The search concerns 12 films that contain arsenic, of which one with an electron affinity of 4.190 eV (within 0.040 eV) is wanted. Each electron affinity is calculated separately with PBE in CP2K. Structures relaxed previously with PBEsol were used for these calculations. Earlier calculations give the following values of the band gap for the candidates.

```
candidate         crystal structure                    film  band gap (eV)
In6AsP5(010)                     Cm                  12.5 Å           1.02
Al2InAs3(11-20)                P3m1                   6.2 Å           0.37
AlGa2As3(010)                  Imm2                  12.1 Å           0.90
Si15As2N18(0001)                  –  7 Å, As at the surface           1.27
Al2BAs3(11-20)                 P3m1                   9.5 Å           0.56
Ga3In2As5(100)                   C2                   9.2 Å           0.70
GaInAsN(11-20)                 P3m1                   7.5 Å           0.60
LiAsSe2(110)                   C2/m                  10.8 Å           0.53
Al2AsP(11-20)                   R3m                   5.9 Å           0.31
BaZn2As2(101)                     –  8 Å, As at the surface           0.63
HfCdAs2O8(100)                I-4m2                   6.9 Å           2.78
AlAuAsBr(010)                    Cc                  18.2 Å           1.69
```

For films that contain arsenic, a larger band gap has mostly been found together with a smaller electron affinity. The next candidate is chosen on this basis.

The first candidate is LiAsSe2(110), for which an electron affinity of 4.534 eV is obtained. This is too high, so a crystal with a larger band gap is taken next: In6AsP5(010), with 1.02 eV. It gives 4.197 eV. The target is met by this crystal, so no further candidates are examined.